This section searches 8 crystals of space group Pm for one with a mean nearest-neighbour distance of 2.01 Å. A deviation of 0.02 Å is allowed. Each candidate is calculated separately with PBEsol in the unnamed plane-wave code. The table below shows the known mean atomic mass of each candidate.

| candidate | mean atomic mass (u) |
|---|---|
| La2LuAlO6 | 57.58 |
| CuPb3Te2Se2 | 137.29 |
| Zr2TiNiSi4 | 50.17 |
| V3Co3Si2GeSn | 57.71 |
| Si4Ge3Sn4C5 | 54.07 |
| MgGaInSnN4 | 47.95 |
| Zr2HfNbW4Si8 | 88.37 |
| Hf4Ti3IrSi8 | 79.65 |

The choice of candidate follows earlier results. For crystals of space group Pm, the mean atomic mass and the mean nearest-neighbour distance mostly rise together.

First, CuPb3Te2Se2 is calculated. The result is 2.74 Å. This is too high. The next choice is La2LuAlO6, which has a lower mean atomic mass of 57.58 u. Its result is 2.02 Å. The target of 2.01 Å is met within the tolerance. The search over crystals took two runs.